# NbN (rock salt): the pressure for a given density

This search looks for the pressure that gives NbN (rock salt) a density of 8.10 g/cm³ ± 0.01 g/cm³. The runs are made with r2SCAN in VASP. The available settings are limited to 0, 1.5, 3 and 4.5 GPa.

The first run is at 0 GPa and gives 8.06 g/cm³. So far the value is too low. It is known that pressure raises the density. This points to 3 GPa as the next setting. The result is 8.14 g/cm³. The linear estimate from the last two runs is about 1.5 GPa. The next run uses the nearest available setting, 1.5 GPa, and gives 8.10 g/cm³. This is within the tolerance. The search ends.